# Solution: choosing the pressure that gives GaInTeSe (P-6m2) its wanted mean nearest-neighbour distance

Problem: at which pressure does the mean nearest-neighbour distance of GaInTeSe (P-6m2) reach 2.606 Å, within 0.005 Å? Calculations with PBE+D3(BJ) in VASP answer this. The setting must be one of 0, 1, 2 and 4 GPa, as no other runs are possible.

The first run, at 0 GPa, gives 2.650 Å. Here the value is too high. It is known that pressure usually brings the atoms closer together, so 2 GPa is chosen next. The run gives 2.621 Å. From the last two runs, a linear estimate gives about 3.0 GPa. Of the settings available, 4 GPa is nearest: 2.597 Å. Final answer: none of the settings works. The results for 2 GPa and 4 GPa, two neighbouring settings, bracket the target of 2.606 Å, but both lie outside the tolerance. The best is 4 GPa, with 2.597 Å. Linear interpolation reaches the target at roughly 3.3 GPa.

Each run mentioned above appears in the following table, in the order it was made.

```
pressure (GPa)  mean nearest-neighbour distance (Å)
0                                             2.650
2                                             2.621
4                                             2.597
```